At which biaxial strain in its plane does the maximum zone-centre phonon frequency without LO shift of SnS2 (single layer) come to 340.47 cm⁻¹, to within 2.00 cm⁻¹? This question is addressed through PBEsol calculations carried out in VASP. It should be noted that results can be obtained only at -2.4, -1.2, 0, +1.2 and +2.4 %.

The initial run was made at 0 % and produced 356.40 cm⁻¹. To determine the direction of change, given that the value is too high, a second run was made at +2.4 %. It produced 339.22 cm⁻¹. This value agrees with the target of 340.47 cm⁻¹ within the tolerance, and the search ends here. An interpolation between the runs indicates that a value of exactly 340.47 cm⁻¹ corresponds to roughly +2.23 %.